## Finding the strain along [1-100] under uniaxial stress at which MoSe2 (P6_3/mmc) reaches a target volume per atom

Here the strain along [1-100] under uniaxial stress is varied until the volume per atom of MoSe2 (P6_3/mmc) comes to 20.696 Å³, allowing 0.010 Å³ either way. Each run is a rev-vdW-DF2 calculation in VASP 6.6.1. Only the following settings can be run: 0, +0.8, +1.6 and +2.4 %.

A first run at 0 % comes out at 20.499 Å³. The value so far is too low. Since stretching a crystal usually gives it more volume, the next setting to try is +0.8 %, which gives 20.596 Å³.

A straight line through the last two runs reaches the target at about +1.62 %. The nearest available setting is +1.6 %, which gives 20.693 Å³. That falls within the tolerance around the target, which ends the search.